A crystal with a band gap of 0.9 eV within 0.2 eV is sought among 10 crystals of three elements. The calculations, performed one candidate at a time, employ G0W0@PBE in VASP 6.6.1. The crystal structures entering these calculations had been optimized with PBEsol. The table below lists the previously known mean atomic mass of each candidate.

```
candidate         structure  mean atomic mass (u)
Rb2PtH6               Fm-3m                  41.3
KNbS3                   R3m                  45.6
MgCdTe2                 R3m                  98.0
Pb2TeSe                R-3m                 155.2
KAlF4                P4/mbm                  23.7
Al2SbAs              Pmn2_1                  62.7
LaGaO3     cubic perovskite                  51.3
CaTiO3                 Amm2                  27.2
B2AsP                 P-4m2                  31.9
SiGeS4                  I-4                  38.2
```

Earlier results for crystals of three elements show that those with a higher mean atomic mass mostly have a smaller band gap. This tendency guides the choice of candidates.

The initial candidate, B2AsP, returns a band gap of 1.8 eV.

This result is too high, so a crystal with a higher mean atomic mass is chosen next: Rb2PtH6, with a mean atomic mass of 41.3 u. It gives 6.5 eV.

The result for Rb2PtH6 moved away from the target, contrary to the rule of thumb, indicating that the mean atomic mass is not the only factor. The search continues. With the result too high, MgCdTe2 is selected for its higher mean atomic mass (98.0 u). Its calculated value is 2.3 eV.

The value lies above the target. The next candidate, Pb2TeSe, has a higher mean atomic mass of 155.2 u and gives 0.9 eV.

With this result, the desired crystal has been found after four runs in total.